**Setting the volume per atom of Y2Ti2O7 (Fd-3m) through the strain along [001] under uniaxial stress**

We want to know at which strain along [001] under uniaxial stress the volume per atom of Y2Ti2O7 (Fd-3m) comes to 11.807 Å³, give or take 0.007 Å³. The calculations were done with PET-OMat-S in UPET 0.3.1. I should say that runs are possible at -2.25, -1.5, -0.75 and 0 % and at nothing in between.

Starting at 0 %, the result was 11.940 Å³. The value so far is too high. Since stretching a crystal usually gives it more volume, the next setting belongs on the side that corrects this, so I tried -0.75 %, which gives 11.895 Å³.

A linear estimate from the last two runs gives about -2.22 %. The next run was therefore at -2.25 %, the nearest available setting, with a result of 11.809 Å³. This result is close enough to 11.807 Å³, so no further runs are needed. The search took three runs in total.